This memo records a search among 12 crystals with the rock-salt structure for a maximum zone-centre phonon frequency without LO shift of 118.70 cm⁻¹ within 20.00 cm⁻¹, calculating one candidate at a time with revTPSS in VASP 6.6.1. For each candidate, mean nearest-neighbour distance is already available from earlier calculations:

\begin{tabular}{lr}
\hline
candidate & mean nearest-neighbour distance (Å) \\
\hline
YAs & 2.90 \\
BaO & 2.79 \\
YSb & 3.08 \\
TiC & 2.16 \\
ScN & 2.26 \\
AlN & 2.03 \\
ZrN & 2.29 \\
PbS & 2.97 \\
MgO & 2.11 \\
LuS & 2.67 \\
CaO & 2.41 \\
LuTe & 2.99 \\
\hline
\end{tabular}

Within crystals with the rock-salt structure, earlier results link a larger mean nearest-neighbour distance to a lower maximum zone-centre phonon frequency without LO shift in most cases. The selection relies on this.

AlN is calculated first. Its maximum zone-centre phonon frequency without LO shift is 457.36 cm⁻¹. Since the value exceeds the target, BaO is chosen next for its larger mean nearest-neighbour distance of 2.79 Å. Result: 107.69 cm⁻¹. This crystal satisfies the requirement, so no further candidates are checked. Total: two runs.